Search among films that contain gallium for a target ionisation energy

Which of 14 films that contain gallium has an ionisation energy of 5.91 eV, within 0.03 eV? The ionisation energy is calculated with PBEsol+D3 in GPAW, one candidate at a time. The crystal structures were relaxed beforehand with PBE.

Earlier calculations provide the band gap for all candidates, as shown here.

<table>
<tr><th>candidate</th><th>crystal structure</th><th>film</th><th>band gap (eV)</th></tr>
<tr><td>GaAlN2(100)</td><td>Pmn2_1</td><td>9.5 Å</td><td>2.335</td></tr>
<tr><td>Ga2PN(11-20)</td><td>P3m1</td><td>7.1 Å</td><td>1.032</td></tr>
<tr><td>Ga2Te3(010)</td><td>Cc</td><td>19.3 Å</td><td>0.567</td></tr>
<tr><td>GaAlP2(100)</td><td>P-4m2</td><td>13.6 Å</td><td>0.962</td></tr>
<tr><td>AlGaInAs3(11-20)</td><td>P3m1</td><td>8.3 Å</td><td>1.149</td></tr>
<tr><td>AlGa3As2P2(010)</td><td>Cm</td><td>6.0 Å</td><td>0.392</td></tr>
<tr><td>Ga2AsN(11-20)</td><td>R3m</td><td>3.6 Å</td><td>2.114</td></tr>
<tr><td>Al3Ga3Sb3As2P(10-10)</td><td>P31m</td><td>12.5 Å</td><td>0.625</td></tr>
<tr><td>GaInSbAs(11-20)</td><td>R3m</td><td>6.6 Å</td><td>0.221</td></tr>
<tr><td>GaIn4As5(100)</td><td>Imm2</td><td>8.6 Å</td><td>0.897</td></tr>
<tr><td>GaAlAs2(11-20)</td><td>–</td><td>10 Å, As at the surface</td><td>0.783</td></tr>
<tr><td>Al5Ga5As6P4(11-20)</td><td>–</td><td>10 Å, P at the surface</td><td>0.791</td></tr>
<tr><td>Ga3Sb2P(100)</td><td>I-4m2</td><td>4.2 Å</td><td>0.586</td></tr>
<tr><td>GaInAs2(11-20)</td><td>R3m</td><td>10.6 Å</td><td>0.696</td></tr>
</table>

The candidates are films that contain gallium. Earlier results for films that contain gallium indicate that a larger band gap mostly comes with a higher ionisation energy, and this guides which candidate is tried.

Ga2Te3(010) comes first and gives 4.93 eV. This is too low, so a crystal with a larger band gap is next: GaAlN2(100), with 2.335 eV. It gives 5.93 eV. This crystal is the one sought, and the search ends after two runs.